Which of 16 crystals that contain bismuth has an effective hole mass of 5.239 mₑ, within 0.100 mₑ, is determined by calculating the effective hole mass for one candidate at a time with r2SCAN+rVV10 in VASP. Structural relaxation had been carried out separately, with PBE+D3(BJ), prior to these calculations.

The band gap of each candidate is known from earlier calculations and is listed below.

```json
[
  {"candidate": "Y2Bi2Te3Se3", "structure": "Cm", "band gap (eV)": 1.1},
  {"candidate": "BiSbSe3", "structure": "C2/m", "band gap (eV)": 0.3},
  {"candidate": "Bi2TeSe2", "structure": "R-3m", "band gap (eV)": 0.8},
  {"candidate": "Bi3Sb4AsTe6Se6", "structure": "Pm", "band gap (eV)": 0.3},
  {"candidate": "BiSbBr6", "structure": "R3", "band gap (eV)": 2.6},
  {"candidate": "Bi2Sb2Te2Se3S", "structure": "Cm", "band gap (eV)": 0.7},
  {"candidate": "LaBiO3", "structure": "Pmm2", "band gap (eV)": 1.4},
  {"candidate": "InBi2SbSe6", "structure": "R3m", "band gap (eV)": 0.5},
  {"candidate": "Bi2I3Br3", "structure": "Cm", "band gap (eV)": 2.6},
  {"candidate": "BiSb2AsTe3Se3", "structure": "Pm", "band gap (eV)": 0.4},
  {"candidate": "Bi4TeSe4O", "structure": "Cm", "band gap (eV)": 0.4},
  {"candidate": "BiSb3Te2Se4", "structure": "Pm", "band gap (eV)": 0.4},
  {"candidate": "Sc2Bi2Te3S3", "structure": "Cm", "band gap (eV)": 0.9},
  {"candidate": "BiI", "structure": "C2/m", "band gap (eV)": 0.8},
  {"candidate": "InBi2SbS6", "structure": "R3m", "band gap (eV)": 0.8},
  {"candidate": "ScBiTeSe2", "structure": "R3m", "band gap (eV)": 0.9}
]
```

Earlier results for crystals that contain bismuth show that those with a larger band gap mostly have a larger effective hole mass. For crystals that contain bismuth, this is used to guide the choice.

For Y2Bi2Te3Se3, the first candidate, an effective hole mass of 0.345 mₑ is obtained. With the result too low, BiSbBr6 is calculated next, as its band gap of 2.6 eV is larger. The value obtained is 5.186 mₑ. The target of 5.239 mₑ is met, so this is the crystal that was looked for.